**Finding the biaxial strain in its plane that gives AlCl3 (single layer) the wanted ionisation energy**

The question here is at which biaxial strain in its plane the ionisation energy of AlCl3 (single layer) reaches 7.93 eV, within 0.01 eV. We answer it with PBEsol calculations in VASP 6.6.1. The available settings are -1, 0, +1 and +2 %, and no others can be run.

At -1 %, the first calculation gives 7.83 eV.
The first run already used the setting at one end of the range, and the result came out too low. That leaves only the settings on one side, so the next run uses +1 %, which gives 7.93 eV.
This falls inside the tolerance, so the search is finished.